We have been determining, by calculation with r2SCAN in VASP, which strain along [010] under uniaxial stress gives PtRh2Mo (Pmm2) a density of 14.135 g/cm³ to within 0.006 g/cm³. The calculations could only be carried out at 0, +0.75, +1.5 and +2.25 %, so the answer has to be read from these settings.

The first run, at 0 %, gave 14.215 g/cm³. Since stretching a crystal usually lowers its density, and the value found so far was too high, the search shifted to +0.75 %, where the result was 14.174 g/cm³. A straight line through the last two runs reaches the target at about +1.46 %. The nearest available setting is +1.5 %, and the run there gave 14.132 g/cm³. The result matches the target of 14.135 g/cm³ within the tolerance, and with three runs made the search was finished.